## Finding the biaxial strain in the (100) plane that gives Sc3In2N5 (Immm) a chosen density

At what biaxial strain in the (100) plane does the density of Sc3In2N5 (Immm) reach 6.300 g/cm³, to within 0.020 g/cm³? We answer this with calculations using PBEsol in the unnamed code. Only the settings -1.5, 0, +1.5 and +3 % are open to calculation, and no values in between can be tried.

Our first calculation is made at +1.5 %. It gives 6.015 g/cm³. So far the value is too low. Physics gives a clear hint here: stretching a crystal usually lowers its density. Following that hint, we move to 0 % and obtain 6.151 g/cm³. By a straight-line estimate from the two latest runs, we need about −1.6 %. The closest setting is −1.5 %, which gives 6.287 g/cm³. This is within the tolerance, and the search ends here after three runs.